**A target formation energy among crystals of space group Cm that contain selenium**

The question: which of 11 crystals of space group Cm that contain selenium has a formation energy of -0.409 eV/atom, within 0.020 eV/atom? The formation energy is calculated with PBE+D3(BJ) in CP2K 2026.2, for one candidate at a time. The table shows the mean nearest-neighbour distance for every candidate, taken from earlier calculations.

| candidate | mean nearest-neighbour distance (Å) |
|---|---|
| Cd3Te2Se | 2.73 |
| Cd6TeSe2S3 | 2.60 |
| Cd6Te3Se2S | 2.67 |
| In6TeSe3S2 | 2.63 |
| GaIn3Te2Se2 | 2.67 |
| Ge2Se3S | 2.33 |
| BiSb3Te4Se2 | 2.98 |
| MgZn2CdSe4 | 2.50 |
| Zn3CdTe2SeS | 2.49 |
| Cd3SeS2 | 2.57 |
| Li3PSeS3 | 2.20 |

In crystals of space group Cm that contain selenium, mean nearest-neighbour distance and formation energy mostly move together. Those with a larger mean nearest-neighbour distance tend to have a higher formation energy. We choose with this in mind. The first candidate is Li3PSeS3. Its formation energy comes out at -0.970 eV/atom. That is too low. So we pick a crystal with a larger mean nearest-neighbour distance: Cd3Te2Se, whose mean nearest-neighbour distance is 2.73 Å. It gives -0.405 eV/atom. So this crystal is the one sought. We stop here.